**Formation energy screening of crystals of space group P3m1 that contain sulfur**

Goal: pick, from 10 crystals of space group P3m1 that contain sulfur, a crystal with a formation energy of -0.71 eV/atom within 0.02 eV/atom. The formation energy comes from PW91 runs in SIESTA 5.4.2, one candidate at a time. The table below lists the volume per atom of each candidate from earlier calculations.

| candidate | volume per atom (Å³) |
|---|---|
| Zn6SeS5 | 20.564 |
| Hg6SeS5 | 26.711 |
| Cd6SeS5 | 26.225 |
| Mg4As2S | 28.092 |
| Cd3TeSeS | 30.574 |
| Cd2SeS | 27.370 |
| MgCd2S3 | 24.841 |
| CdHgTeS | 31.403 |
| Hg2SeS | 27.905 |
| Hg6Te2SeS3 | 29.679 |

Earlier results show a trend within crystals of space group P3m1 that contain sulfur. A larger volume per atom mostly comes with a higher formation energy, which points to the next candidate.

First, CdHgTeS yields -0.36 eV/atom. That is too high, so the next candidate has a smaller volume per atom: Hg6SeS5, at 26.711 Å³. It gives -0.44 eV/atom. To bring the value down, we pick a crystal with a smaller volume per atom, MgCd2S3 at 24.841 Å³. It gives -1.03 eV/atom. The straight line through the two latest results hits the target near a volume per atom of 25.855 Å³. Cd6SeS5, at 26.225 Å³, is the nearest remaining choice and returns -0.72 eV/atom. This crystal meets the target of -0.71 eV/atom, so the search ends after four runs.